This section locates, by PBE calculations in the unnamed code, the uniaxial strain along x for which the volume per atom of LiNbO3 (R3c) equals 10.64 Å³ within 0.02 Å³. Calculations are available only at -3, -2.25, -1.5, -0.75 and 0 %.

Starting at 0 %, we obtain 10.90 Å³. It is known that stretching a crystal usually gives it more volume. As the result was too high, the search moved to -0.75 % and obtained 10.82 Å³. From the last two runs, a linear estimate puts the target at about -2.44 %. The closest available setting is -2.25 %, which gives 10.65 Å³. The target of 10.64 Å³ is thus met within the tolerance, and the search stops here.